The pressure at which the density of TaO2F (P4_2/mmc) reaches 6.306 g/cm³ within 0.010 g/cm³ is sought. It is determined by PBE calculations with VASP. The settings available for runs are limited to 0, 1.5, 3, 4.5 and 6 GPa.

The calculation at 0 GPa yields 6.263 g/cm³. It is known that pressure raises the density. With the current value too low, 3 GPa was therefore chosen next, and 6.363 g/cm³ was obtained. A straight line through the last two runs reaches the target at about 1.3 GPa. The nearest available setting is 1.5 GPa, which gives 6.313 g/cm³. With this, 6.306 g/cm³ is matched within the tolerance after three runs, and the search is closed.

All runs described above are listed below in the order in which they were made.

| pressure (GPa) | density (g/cm³) |
|---|---|
| 0 | 6.263 |
| 3 | 6.363 |
| 1.5 | 6.313 |